Calculations with PBEsol in Quantum ESPRESSO are used to find at which pressure the volume per atom of ZnCO3 (R-3c) comes to 8.26 Å³, within 0.05 Å³. Runs could be performed at 0, 5, 10, 15 and 20 GPa and at no other settings.

To begin with, a run at 0 GPa gives 9.33 Å³. Here the value was too high, and pressure lowers the volume per atom. The next setting chosen on that basis was 10 GPa, giving 8.72 Å³.

The last step went the right way but not far enough, so the next run is at 15 GPa, further on. It gives 8.48 Å³. A straight line through the last two runs reaches the target at about 19.6 GPa. The nearest available setting is 20 GPa, which gives 8.27 Å³. That result is within the tolerance, and no further runs were needed.